For Nb2O5 (C2/m) I wanted the biaxial strain in the (100) plane at which the effective hole mass reaches 1.99 mₑ, within 0.01 mₑ. I searched for it with r2SCAN calculations in the unnamed code. The available settings are -1.5, -0.75, 0, +0.75 and +1.5 %. No runs are possible between or beyond these values.

At 0 %, the first run gave 1.93 mₑ. The result lies below the target, but one run says nothing about the direction, so I added a run at +0.75 %. That gave 1.95 mₑ.

Drawing a straight line through the last two results, I expected the target near +2.25 %. The closest setting I could use was +1.5 %, which gave 1.99 mₑ. Since this lies within the tolerance, no further runs were needed. The search took three runs in total.